**Searching among crystals that contain arsenic for a chosen bulk modulus**

Which of 11 crystals that contain arsenic reaches a bulk modulus of 66.8 GPa, within 2.0 GPa? To answer this, I computed the bulk modulus of one candidate at a time with PBE in VASP 6.6.1.

The following table gives the previously calculated mean nearest-neighbour distance for each candidate.

```
candidate              mean nearest-neighbour distance (Å)
Al2In2AsP3 (Cmm2)                                   2.4580
Al5SbAs3P (R3m)                                     2.4726
In4AsP3 (P-43m)                                     2.5976
AlIn2As2P (I-4m2)                                   2.5422
Al3GaSbAs2P (Cm)                                    2.4715
Al4AsP3 (R3m)                                       2.3934
CoAgAs2 (P-3m1)                                     2.4918
NaAsF4 (R-3m)                                       2.1789
LiCdAs (half-Heusler)                               2.7461
NbAsO5 (P4/nmm)                                     1.7240
InBAsN (P3m1)                                       1.8539
```

Within crystals that contain arsenic, earlier calculations show that the bulk modulus mostly moves against the mean nearest-neighbour distance, such that a larger mean nearest-neighbour distance means a lower bulk modulus. The search followed this trend.

The search opened with LiCdAs, which yielded 47.0 GPa.

With the result too low, I selected Al4AsP3, which has a smaller mean nearest-neighbour distance of 2.3934 Å. It yielded 78.6 GPa.

A linear estimate from the last two results places the target near a mean nearest-neighbour distance of 2.5251 Å. The nearest remaining candidate is AlIn2As2P, with 2.5422 Å, which gave 58.0 GPa.

A straight line through the last two results puts the target at a mean nearest-neighbour distance of about 2.4786 Å. Of the remaining candidates, Al5SbAs3P comes closest, at 2.4726 Å, and it gave 64.9 GPa.

This crystal is therefore the one I was looking for.